Locating a prescribed band gap among crystals of three elements

Question: which of the 11 crystals of three elements has a band gap of 1.261 eV, within 0.200 eV? The band gap is calculated with HSE06@PBE in GPAW 26.7.0, one candidate at a time. The crystal structures were relaxed beforehand with PBEsol. Each candidate, with its mean atomic mass, which is already known:

```
candidate	structure	mean atomic mass (u)
LiNbO3	R3	29.6
HfSn3O8	P-4m2	55.2
Mg4Se3S	Pm-3m	45.8
Ga2InP3	Imm2	57.9
Al2GaSb3	Cm	81.5
GaB2Sb3	Cc	76.1
Na2SO4	Fddd	20.3
WBi2O6	Cmce	77.5
Zn2HgTe3	P3m1	119.0
CsYS2	R-3m	71.5
Mg3ZnO4	Cmmm	25.3
```

Trend for crystals of three elements from earlier results: higher mean atomic mass, mostly smaller band gap. The candidates are chosen accordingly.

Run 1, Na2SO4: 6.982 eV.

Since the last result is too high, the next candidate has a higher mean atomic mass: Al2GaSb3, at 81.5 u, giving 1.268 eV.

This meets the target of 1.261 eV, so the search ends with this crystal.